At which pressure does the density of TaC (rock salt) come to 15.005 g/cm³? The tolerance is 0.020 g/cm³. To answer this, I ran PBEsol calculations in VASP. The set of possible settings is 0, 2.5, 5, 7.5 and 10 GPa, and no others can be run.

At 0 GPa, the first run gives 14.608 g/cm³. So far the result is too low. Since pressure raises the density, the next setting should be 5 GPa. The run with 5 GPa gives 14.815 g/cm³. The last two runs define a straight line. This line reaches the target at roughly 9.6 GPa. The run at the nearest setting, 10 GPa, gives 15.014 g/cm³. This value is close enough to 15.005 g/cm³. No further runs are needed.